The minimum direct gap of GaInTl2Se4 (I-42m) is to be brought to 1.23 eV, within 0.01 eV, by adjusting the strain along [001] under uniaxial stress. All runs use HSE06@PBE in GPAW 26.7.0. Prior to these calculations, all structures were relaxed using PBE. Calculations are available only at the following settings: 0, +1.5, +3 and +4.5 %.

The first run, at +4.5 %, gives 1.33 eV. An extreme setting was used for the first run, and the resulting value exceeded the target. The remaining settings all lie on one side of it. Of these, +1.5 % came next and gave 1.21 eV. Between +1.5 % and +4.5 % the target must be crossed, and +3 % is therefore taken next. It returns 1.27 eV. No available setting meets the tolerance. The target of 1.23 eV lies between the results for +1.5 % and +3 %, which are neighbouring settings, yet neither result is close enough. The nearest is +1.5 %, with 1.21 eV. Linear interpolation between the two results reaches the target at about +2.0 %.